Among 15 crystals of space group P-3m1, we look for one whose volume per atom equals 30.60 Å³, within 0.80 Å³, calculating one candidate after another with PET-OMat-S in UPET 0.3.1. The table below lists the known mean atomic mass for every candidate.

| candidate | mean atomic mass (u) |
|---|---|
| SrCa2As2 | 63.5 |
| Fe3Co4Ni2Ge3 | 61.5 |
| Rb3BrCl2 | 67.9 |
| AuPdSn2 | 135.2 |
| CoIr2Si6 | 68.0 |
| AuSn2Sb | 139.0 |
| Ba3SrNb2O9 | 55.3 |
| ZrHfTaN3 | 82.1 |
| TiFeS2 | 42.0 |
| Al3Co2Ni | 42.9 |
| MnFeNi2Ge2 | 62.2 |
| ZrTi2N3 | 38.2 |
| VCo2N3 | 35.1 |
| NiMoP2 | 54.1 |
| MnMoP2 | 53.2 |

Earlier results for crystals of space group P-3m1 show that those with a higher mean atomic mass mostly have a larger volume per atom. This guides the choice of the next candidate. The first candidate is Rb3BrCl2, with a volume per atom of 33.84 Å³. This is too high, so the next candidate has a lower mean atomic mass: Ba3SrNb2O9, at 55.3 u. It gives 16.39 Å³. Joining the last two results by a straight line gives a mean atomic mass of roughly 65.6 u. We take SrCa2As2 (63.5 u), the nearest candidate left, and obtain 31.07 Å³. With this result, the crystal matches the target, and the search finishes.